The search covers 9 crystals that contain potassium and looks for a band gap of 5.0 eV ± 0.3 eV. Each candidate gets its own HSE06@PBE calculation in GPAW. All structures were relaxed with r2SCAN before these calculations.

For every candidate, the mean atomic mass is known in advance:

| candidate | structure | mean atomic mass (u) |
|---|---|---|
| KSn2Cl5 | I4/mcm | 56.72 |
| K6ZnSe4 | P6_3mc | 55.99 |
| KTeCN | Pbcm | 48.18 |
| KCSN | Pbcm | 24.29 |
| RbKZrF6 | P-3m1 | 36.64 |
| K2YAgBr6 | Fm-3m | 75.44 |
| KMgF3 | cubic perovskite | 24.08 |
| K2GeBr6 | Fm-3m | 70.03 |
| CsK2NaCl4 | Amm2 | 46.99 |

The choice follows a trend seen in earlier results for crystals that contain potassium. Those with a higher mean atomic mass mostly have a smaller band gap.

The candidate KSn2Cl5 goes first and gives 3.8 eV.

The result falls short of the target. We move to a lower mean atomic mass and pick KTeCN (48.18 u), which gives 3.7 eV.

The result for KTeCN moves away from the target, against the rule of thumb, so the mean atomic mass does not decide everything. Since the value is too low, we choose CsK2NaCl4, whose mean atomic mass is lower at 46.99 u. Its result is 5.1 eV.

This crystal meets the target of 5.0 eV. The search ends after three runs.